We search 16 crystals that contain germanium for one with a volume per atom of 26.129 Å³, within 0.600 Å³, and calculate each candidate in turn with PBEsol in GPAW 26.7.0.

For each candidate we already know the mean atomic mass, as listed below.

```
candidate      structure  mean atomic mass (u)
GeC                 R-3m                    42
Sc3GeSn            Pm-3m                    65
ZrSi3Ge2N8          R-3m                    31
SiGeP2O               Cc                    36
Si5GeSn2            Pmm2                    56
Ni2GeP             P-6m2                    55
Si4GeC3            P-4m2                    28
Zr2GeSnO8          I-42m                    42
SrGeS3               R3m                    51
Ag2GePbSe4           I-4                   101
Na4GeO3               Cc                    27
SiGe9               Imm2                    68
Li2AuGe            F-43m                    71
GeSn2C               R3m                    81
SiGe2Sn            P-4m2                    73
Ge3Sn3Te3Se2S         Cm                    96
```

For crystals that contain germanium, earlier results link a higher mean atomic mass to a larger volume per atom in most cases, and we pick candidates accordingly.

1. Our first calculation, for SiGe9, yields 22.650 Å³.
2. The result is too low. Next comes GeSn2C, whose mean atomic mass is higher at 81 u, and it yields 21.771 Å³.
3. The result for GeSn2C moves away from the target, against the rule of thumb, so the mean atomic mass does not decide everything. Since the value is too low, we try Ge3Sn3Te3Se2S, which has a higher mean atomic mass (96 u). It gives 25.832 Å³.

So this crystal is the one we look for, found after three runs.